Using PET-OMAD-S in UPET, we search for the strain along [010] under uniaxial stress that gives Ta2WC3 (C2/m) a uniaxial stress of 4.494 GPa, within a tolerance of 0.800 GPa. In this set of calculations, runs are possible at -2.4, -1.2, +1.2 and +2.4 % and nowhere in between.

We start at -1.2 % and get -4.134 GPa. So far the result is too low. We know that more stretching needs more tensile stress. That points us to +2.4 %, and this run gives 8.099 GPa.

Going by a straight line through the two latest runs, the target sits at about +1.3 %. We run at +1.2 % and obtain 4.125 GPa. This lands close enough to 4.494 GPa, and we stop.